## Finding a crystal with a given work function among films with (0001) faces

Here it is shown how one of 15 films with (0001) faces can be found with a work function within 0.080 eV of 3.426 eV. Each calculation is made with LDA in GPAW and covers a single candidate. Earlier calculations have provided the mean nearest-neighbour distance of all candidates. They are collected in the following table.

| candidate | crystal structure | film | mean nearest-neighbour distance (Å) |
|---|---|---|---|
| NiCu(0001) | – | 8 Å, Cu at the surface | 2.419 |
| LiAg(0001) | – | 10 Å, Ag at the surface | 2.625 |
| Ni(0001) | – | 8 Å, Ni at the surface | 2.408 |
| Cu3Sn(0001) | P6_3/mmc | 4.2 Å | 2.544 |
| LiAu(0001) | – | 10 Å, Au at the surface | 2.550 |
| Li2Ag(0001) | – | 15 Å, Ag at the surface | 2.757 |
| TaSi2(0001) | P6_222 | 8.7 Å | 2.559 |
| Hf(0001) | P6/mmm | 16.2 Å | 2.843 |
| Li(0001) | – | 10 Å, Li at the surface | 2.939 |
| Mn3Ga(0001) | P6_3/mmc | 8.1 Å | 2.350 |
| KMo3S3(0001) | P6_3/m | 6.6 Å | 2.504 |
| TaNbSi4(0001) | – | 9 Å, Ta at the surface | 2.561 |
| In3Ni2(0001) | P-3m1 | 15.7 Å | 2.589 |
| Li2Mg(0001) | – | 15 Å, Mg at the surface | 3.009 |
| FeNi(0001) | – | 8 Å, Fe at the surface | 2.415 |

The choice of candidates can be guided by earlier results for films with (0001) faces. In those, the work function was mostly smaller when the mean nearest-neighbour distance was larger.

To begin with, the work function of In3Ni2(0001) is calculated. It is 4.508 eV.

This result is too high, so a crystal with a larger mean nearest-neighbour distance is chosen next: Li(0001), whose mean nearest-neighbour distance is 2.939 Å. It gives 3.451 eV.

This result lies within the tolerance, and the search among the crystals is stopped here after two runs.